Goal: the biaxial strain in the (0001) plane at which the density of Al2GaSb2As (P3m1) reaches 4.46 g/cm³, within 0.01 g/cm³. Calculations with SevenNet-0 in SevenNet answer this. Calculations can be run at -2.25, -1.5, -0.75 and 0 % and at no other settings.

The first result, at 0 %, is 4.41 g/cm³. It is known that stretching a crystal usually lowers its density. With the value too low, the next setting is -0.75 %, and it gives 4.45 g/cm³. That lies within tolerance of the target of 4.46 g/cm³. The search ends after two runs.